**A crystal with the target effective electron mass among crystals of three elements**

This entry records a search among 11 crystals of three elements for an effective electron mass of 0.51 mₑ, within 0.02 mₑ. I run PBEsol in VASP for one candidate at a time. From earlier calculations I already have the band gap for every candidate, listed below.

```
candidate                  band gap (eV)
GaBN2 (R3m)                          2.8
Mg3Se2S (Cmc2_1)                     2.7
GaBiO3 (cubic perovskite)            1.3
TiSi4C5 (Imm2)                       1.2
Rb3W2Cl9 (P6_3/mmc)                  1.2
Cs4H3F (Pm-3m)                       2.0
Ge2CO6 (C2)                          3.7
Ba3MgS4 (Pm-3m)                      0.8
In2Se2S (P1)                         1.1
Sr2AuP (Heusler)                     0.5
Na3AgBr4 (Pm-3m)                     1.1
```

Earlier results for crystals of three elements show that those with a larger band gap mostly have a larger effective electron mass. I use this to guide the choice.

My first calculation is for GaBiO3. The result is 0.19 mₑ.

The result is too low. Next is Mg3Se2S, whose band gap is larger at 2.7 eV, and it gives 0.21 mₑ.

To bring the value up I go to a larger band gap: GaBN2 at 2.8 eV gives 0.43 mₑ.

That is too low, so I take a crystal with a larger band gap: Ge2CO6, with 3.7 eV. It gives 0.52 mₑ.

This crystal meets the target within the tolerance, and I stopped after four runs.